Among 13 crystals that contain aluminium, which one has a bulk modulus of 61.4 GPa, to within 5.0 GPa? Candidates are calculated one after the other with PET-OMAD-S in UPET. The following table gives the formation energy of each candidate, taken from previous calculations.

```
candidate         structure  formation energy (eV/atom)
Zn2AlCuS4             I-42m                      -0.833
Y2AlInN4               P2/m                      -1.106
YAl2            cubic Laves                      -0.547
Al3Ga5InSb3As6         P31m                      -0.244
AlIn2Sb2P                Cm                      -0.132
Al4Sb2AsP              Pmm2                      -0.266
TiNb4AlC2             P-6m2                      -0.465
V3Al2WC2               P3m1                      -0.461
InAlN2               Pmn2_1                      -0.693
Al5GaAsP5              Pmm2                      -0.515
Al2GaBiAs2             P3m1                      -0.155
Al2InP3               I-4m2                      -0.435
NbAlRu2              P4/mmm                      -0.567
```

The selection of candidates is guided by earlier results for crystals that contain aluminium, in which a higher formation energy mostly goes with a lower bulk modulus.

The first calculation is carried out for YAl2 and yields a bulk modulus of 74.4 GPa. The target has been exceeded, which calls for a higher formation energy. The next candidate is TiNb4AlC2, with -0.465 eV/atom, and the result is 157.8 GPa. The calculation for TiNb4AlC2 moves the result away from the target. Since this contradicts the rule of thumb, the formation energy cannot be the only relevant factor. The search proceeds with the remaining candidates. Being above the target, this result points to a crystal with a higher formation energy. AlIn2Sb2P, whose formation energy is -0.132 eV/atom, gives 51.5 GPa. The straight line through the two latest results reaches the target at a formation energy near -0.163 eV/atom. Al2GaBiAs2, whose formation energy of -0.155 eV/atom is the closest among those left, gives 54.0 GPa. As the result is too low, a candidate with a lower formation energy is taken next. For Al4Sb2AsP (-0.266 eV/atom), the calculation gives 61.0 GPa. With this result the search is complete after five runs. The crystal matches 61.4 GPa within the tolerance.